The aim of this series is to determine at which share of Ga replaced by Al the mean nearest-neighbour distance of GaN (wurtzite) reaches 1.8929 Å, within 0.0008 Å. Calculations with PBEsol in VASP 6.6.1 are used to answer this. The available settings are limited to 0, 33.3, 66.7, 83.3 and 100 %, and calculations at intermediate values are not possible.

The initial run was made at 100 % and produced 1.8914 Å. The starting setting was the most extreme one available. Its value fell short of the target. Settings on the far side do not exist, so the search moved the other way. With 83.3 %, the value is 1.8953 Å. Between the neighbouring settings 83.3 % and 100 % the result passes the target of 1.8929 Å, yet neither setting lies within the tolerance. The nearest result is that of 100 %, namely 1.8914 Å. Interpolating linearly, the target would be reached at roughly 94 %.